## Tuning the band gap of ZnSiN2 (P3m1) by varying the biaxial strain in the (0001) plane

Runs with GLLB-SC in GPAW 26.7.0 were used to locate the biaxial strain in the (0001) plane at which the band gap of ZnSiN2 (P3m1) equals 1.59 eV to within 0.01 eV. The crystal structures were relaxed with PBE beforehand, and these calculations use those geometries. We can run the calculations at 0, +0.75, +1.5 and +2.25 % and at no other setting.

Starting at +0.75 %, the result is 1.71 eV. The value is above the target. With a single point the direction is unknown, so I tried +2.25 % next, which gives 1.59 eV. The value is acceptably close to 1.59 eV, so no further runs are needed.